This section seeks the strain along [001] under uniaxial stress for which BaCaTi2O6 (P4/mmm) attains a uniaxial stress of −2.68 GPa, allowing a deviation of 0.50 GPa. The uniaxial stress is calculated with PBE using the unnamed plane-wave code. Runs were possible at -2, -1, +1 and +2 % only, and the discussion below is confined to these settings.

A first run is made at +1 %, yielding 2.42 GPa. At −1 %, the calculation gives −2.66 GPa. This setting was selected because the preceding value was too high and because more stretching needs more tensile stress. This is sufficiently close to the target value of −2.68 GPa, and the search ends here.